Among 13 crystals of four elements, one is sought whose maximum zone-centre phonon frequency without LO shift equals 375.52 cm⁻¹ to within 20.00 cm⁻¹. Calculations with SevenNet-l3i5 in SevenNet are made for a single candidate at a time. Each candidate's mean atomic mass is known beforehand and is given in the table below.

| candidate | mean atomic mass (u) |
|---|---|
| Al3NiPtRu (P4mm) | 72.6 |
| HfTi4NbN6 (P3m1) | 45.6 |
| Al3Ga2CuO8 (Cm) | 29.4 |
| HfGe2SnO8 (I-4) | 47.5 |
| GaHgSbTe (R3m) | 129.9 |
| NaLaSi2O6 (P4/mmm) | 31.4 |
| Ba2TiCrO6 (P4/mmm) | 47.1 |
| ZrTiS3O (Amm2) | 41.9 |
| Zr2Pb2Se5S (Amm2) | 102.4 |
| Y2ScAl2N5 (R3m) | 34.7 |
| SrTi2PbO6 (P4mm) | 48.7 |
| KLaZr2O6 (I-42m) | 45.6 |
| ScTaGe2O6 (Fm-3m) | 46.7 |

Earlier results for crystals of four elements show that those with a higher mean atomic mass mostly have a lower maximum zone-centre phonon frequency without LO shift, and this guides the choice of candidates.

The search starts with ScTaGe2O6, which gives 893.97 cm⁻¹. With the value above the target, a candidate with a higher mean atomic mass is needed, and GaHgSbTe (129.9 u) gives 160.58 cm⁻¹. Drawing a straight line through the two latest results gives a mean atomic mass of about 105.5 u. Zr2Pb2Se5S, with 102.4 u, is the nearest of those remaining and gives 363.54 cm⁻¹. The result is within tolerance of the target, which identifies this as the crystal sought.